We searched 12 crystals of space group R-3m for one with a density of 4.080 g/cm³ (within 0.400 g/cm³). Candidates were calculated one after another with PBE in the unnamed code. We used the known mean atomic mass of the candidates, listed here.

| candidate | mean atomic mass (u) |
|---|---|
| CoPtO2 | 72 |
| Al2HCl | 23 |
| Hf2H | 119 |
| Si2Sn | 58 |
| RbAgBr2 | 88 |
| Si3Se2 | 48 |
| Ge2P | 59 |
| MgCdTe3 | 104 |
| CsLaGe | 115 |
| Mg2Si3 | 27 |
| Cd2Se3 | 92 |
| Sc4BP3 | 35 |

Earlier results had shown that, for crystals of space group R-3m, the mean atomic mass and density mostly rise together, a higher mean atomic mass going with a higher density. This informed the choice.

The search began with Mg2Si3. Its density was 2.230 g/cm³. Too low. The next candidate, Si3Se2, had a higher mean atomic mass of 48 u and came out at 4.104 g/cm³. So this was the crystal in question, found after two runs.